**Finding the pressure at which ZrTi6PtSi8 (Pm) reaches a target density**

We want a density of 5.656 g/cm³ for ZrTi6PtSi8 (Pm), within 0.010 g/cm³. The setting to change is the pressure. All runs are PBEsol calculations in VASP 6.6.1. We can only run the calculation at 0, 2.5, 5 and 7.5 GPa. No other settings are available.

Our first calculation is at 0 GPa. It yields 5.571 g/cm³. With the value too low, and knowing that pressure raises the density, we choose 2.5 GPa. This run gives 5.661 g/cm³. This meets the target. The search is over after two runs. By interpolation, the setting for exactly 5.656 g/cm³ is about 2.36 GPa.